This page records a search for the biaxial strain in the (0001) plane that brings the minimum direct gap of AlInO3 (R3c) to 2.568 eV (tolerance 0.020 eV), using AM05 as implemented in SIESTA 5.4.2. All calculations start from structures relaxed with PBEsol. The available settings are limited to -1.6, -0.8, 0, +0.8 and +1.6 %.

Starting at 0 %, the calculation returns 2.423 eV. As the value falls short of the target and the direction is not yet known, the next run is placed at +0.8 %. It gives 2.343 eV. A straight line through the last two runs reaches the target at about −1.45 %. The nearest available setting, −1.6 %, gives 2.557 eV. As this lies within the tolerance around the target value, 2.568 eV, the search stops here after three runs.

All of the runs discussed so far are collected in the table below, in chronological order.

| strain (%) | minimum direct gap (eV) |
|---|---|
| 0 | 2.423 |
| 0.8 | 2.343 |
| −1.6 | 2.557 |